Locating a target maximum zone-centre phonon frequency without LO shift among crystals of space group P4/mmm that contain sulfur

Using SevenNet-l3i5 in SevenNet 0.13.0, candidates from 8 crystals of space group P4/mmm that contain sulfur are calculated one after another to find a maximum zone-centre phonon frequency without LO shift of 283 cm⁻¹, within 10 cm⁻¹.

Listed below is the volume per atom of every candidate, as obtained in earlier calculations.

| candidate | volume per atom (Å³) |
|---|---|
| GeSnS2 | 22.7 |
| LaVSO2 | 15.0 |
| TlBiSeS | 27.6 |
| Eu2TeS | 30.9 |
| Ge6TeSe2S3 | 22.4 |
| Ti2SnPbS6 | 21.7 |
| GePbSeS | 25.5 |
| Cd4Te2SeS | 25.7 |

Earlier results for crystals of space group P4/mmm that contain sulfur show that those with a larger volume per atom mostly have a lower maximum zone-centre phonon frequency without LO shift, and this guides the choice.

First in line is GeSnS2, whose maximum zone-centre phonon frequency without LO shift is 133 cm⁻¹. With the result too low, LaVSO2 is chosen for its smaller volume per atom of 15.0 Å³. It yields 433 cm⁻¹. Too high. Next comes Ti2SnPbS6, whose volume per atom is larger, at 21.7 Å³, and its result is 406 cm⁻¹. With the result too high, Ge6TeSe2S3 is chosen for its larger volume per atom of 22.4 Å³. It yields 196 cm⁻¹. No remaining candidate has a volume per atom between 21.7 Å³ and 22.4 Å³, which is where the results so far and the guiding rule put the wanted crystal. The search therefore ends without finding it. The nearest value was 196 cm⁻¹, obtained for Ge6TeSe2S3.